The bulk modulus of crystals that contain chlorine and the choice of a candidate

Which of 11 crystals that contain chlorine has a bulk modulus of 53.3 GPa, within 1.0 GPa? The bulk modulus is calculated with LDA in the unnamed plane-wave code, one candidate at a time.

The table below lists the mean nearest-neighbour distance for each candidate, taken from earlier calculations.

| candidate | structure | mean nearest-neighbour distance (Å) |
|---|---|---|
| SrBiClO2 | Cmcm | 2.428 |
| BaBiClO2 | Cmcm | 2.470 |
| Pb4ICl7 | Pm | 2.875 |
| CsPbBr2Cl | P4/mmm | 3.060 |
| Cu2BrCl | R-3m | 2.507 |
| ZrPCl | P3m1 | 2.547 |
| Ba4ICl7 | Pm | 3.070 |
| Ba4I7Cl | Pm | 3.334 |
| Na2BrCl | R-3m | 2.789 |
| Ba4I5Cl3 | Pm | 3.185 |
| Li2BrCl | R-3m | 2.549 |

Within crystals that contain chlorine, earlier data show that crystals with a larger mean nearest-neighbour distance mostly have a lower bulk modulus. This is used to direct the search.

First, Ba4I7Cl is calculated, giving 28.9 GPa.

The result falls short of the target, so the search turns to a smaller mean nearest-neighbour distance. With Na2BrCl, whose mean nearest-neighbour distance is 2.789 Å, the value is 28.9 GPa.

Since the result is too low, SrBiClO2 is chosen next for its smaller mean nearest-neighbour distance of 2.428 Å. The result is 53.2 GPa.

This crystal is the one sought, and the search ends here.